# Selection of a crystal from crystals of space group P-4m2 for a set band gap

To identify which of 12 crystals of space group P-4m2 had a band gap of 0.46 eV within 0.08 eV, the candidates were calculated individually with revPBE in GPAW 26.7.0. The following table records the mean nearest-neighbour distance of the candidates, taken from calculations made earlier.

| candidate | mean nearest-neighbour distance (Å) |
|---|---|
| GaAlN2 | 1.94 |
| SiGe2Sn | 2.53 |
| TiGeO4 | 1.86 |
| GaInAs2 | 2.58 |
| LiInTe2 | 2.82 |
| Si3Ge | 2.40 |
| HfGeO4 | 1.97 |
| ZrGeO4 | 1.96 |
| ZnCdSe2 | 2.57 |
| GaBAs2 | 2.25 |
| AlBAs2 | 2.25 |
| InBAs2 | 2.31 |

In earlier results for crystals of space group P-4m2, crystals whose mean nearest-neighbour distance was larger mostly had a smaller band gap. Candidates were chosen with this in mind.

Starting with InBAs2, the calculation gave 0.00 eV.

As the value fell short of the target, the next candidate was GaBAs2, whose mean nearest-neighbour distance was smaller at 2.25 Å. The result was 0.46 eV.

This crystal matched the target of 0.46 eV, and the search ended after two runs.